The question is which of 11 films with (100) faces that contain oxygen has an electron affinity of 1.4 eV, within 0.2 eV. The electron affinity is calculated with PBE in SIESTA 5.4.2, one candidate at a time. The crystal structures had been relaxed with PBEsol before these calculations. Below is the band gap of each candidate, taken from earlier calculations.

```
candidate       crystal structure    film  band gap (eV)
GaInO3(100)                  C2/m  19.1 Å            1.7
CsCNO(100)                   Pnma   7.8 Å            4.9
Sr2HfTiO6(100)               I4/m   5.6 Å            3.6
TiWO5(100)                 Pmn2_1   9.4 Å            0.9
SrHfO3(100)                I4/mcm  11.4 Å            4.1
WO3(100)                   P4/ncc  13.2 Å            1.0
ZrGeO4(100)                  Cmmm   6.5 Å            1.7
SrCaTi2O6(100)              I-42m   8.1 Å            2.5
KLaHf2O6(100)               I-42m   5.7 Å            3.9
Ag2GeO3(100)                 Pmmn   6.1 Å            0.2
MgTaNbO6(100)             P-42_1m   9.5 Å            2.8
```

In earlier results for films with (100) faces that contain oxygen, the electron affinity was mostly smaller where the band gap was larger. I took this as the guide for the search.

First candidate: CsCNO(100), giving 0.7 eV. Too low. I moved to a smaller band gap with SrHfO3(100) (4.1 eV), which gives 1.6 eV. This is the crystal in question. The search is finished after two runs.